For Zn2As2O7 (C2/m), the biaxial strain in the (010) plane is varied until the in-plane stress is within 0.40 GPa of 2.01 GPa. All runs use MACE-MPA-0 in MACE. The data set contains runs at -2.4, -1.2, +1.2 and +2.4 % and at no other settings.

The first run, at +2.4 %, gives 3.53 GPa. +1.2 % is chosen next. The value so far is too high, and more stretching needs more tensile stress. The run with +1.2 % gives 1.78 GPa. The result matches 2.01 GPa within the tolerance. The search ends after two runs.